Ionisation energy of WMoTe4 (single layer) as a function of biaxial strain in its plane

At which biaxial strain in its plane does the ionisation energy of WMoTe4 (single layer) reach 4.908 eV, within 0.006 eV? We answer this with calculations using PBE in VASP. Only the following settings can be used in a run: 0, +0.8, +1.6 and +2.4 %.

The first run, at 0 %, gives 4.790 eV. The result of the first run, made at the edge of the range of settings, was below the target. This leaves settings on one side only. Of these, +1.6 % is run next, with the result 4.864 eV. A straight line through the last two runs reaches the target at about +2.55 %. The nearest available setting is +2.4 %, and it gives 4.904 eV. This is within the tolerance, so the search ends.